Going through crystals of three elements for one with the wanted longitudinal speed of sound

We want a crystal with a longitudinal speed of sound of 7.23 km/s, within 0.20 km/s, from a list of 9 crystals of three elements. Method: PBEsol+D3(BJ)-ATM, program: unnamed code, one candidate per run. The candidates with their known mean atomic mass:

```
candidate         structure  mean atomic mass (u)
NaMgAs               P4/nmm                  40.7
NaMgP                P4/nmm                  26.1
ZrGeO4                I-4m2                  38.0
HgZnTe2               P-4m2                 130.3
CaMg2Sb2              P-3m1                  66.4
CaMg2Bi2              P-3m1                 101.3
YAlO3      cubic perovskite                  32.8
Zn3HgTe4              P-43m                 113.4
YAlO3                  Imma                  32.8
```

The choice is guided by earlier results for crystals of three elements, where a higher mean atomic mass mostly came with a lower longitudinal speed of sound.

The first run is YAlO3 (Imma), giving 7.96 km/s.

The last result is above the target, so the search moves to a higher mean atomic mass. ZrGeO4, with 38.0 u, gives 7.09 km/s.

This is the crystal we were looking for, found after two runs.